Searching crystals of space group I-42m for a chosen effective electron mass

Among 14 crystals of space group I-42m, we looked for a crystal whose effective electron mass came to 2.24 mₑ, to within 0.02 mₑ, running HSE06 in VASP for one candidate at a time.

Earlier calculations had already given us the minimum direct gap of all the candidates. They are listed here.

| candidate | minimum direct gap (eV) |
|---|---|
| Li3BiO4 | 3.12 |
| LiMg2GaS4 | 4.40 |
| GaAgHg2Te4 | 0.55 |
| NaMg2AlSe4 | 3.57 |
| Cu2HgSiSe4 | 1.03 |
| AgAu2PSe4 | 0.42 |
| Mg2GaAgS4 | 3.35 |
| Li2HgSiSe4 | 2.33 |
| Al2CuAgTe4 | 1.47 |
| CdAu2SnS4 | 0.31 |
| Cu2AgPSe4 | 1.45 |
| Li3NbO4 | 7.10 |
| CdAg2SnTe4 | 0.61 |
| CdCu2SiTe4 | 1.31 |

Earlier work on crystals of space group I-42m had shown that a larger minimum direct gap mostly meant a larger effective electron mass, so we chose accordingly. We picked NaMg2AlSe4 to start with, and it came out at 0.22 mₑ. That was too low, so the next crystal had a larger minimum direct gap. It was Li3NbO4, with 7.10 eV, and it gave 2.25 mₑ. That matched the target of 2.24 mₑ, and the search ended after two runs.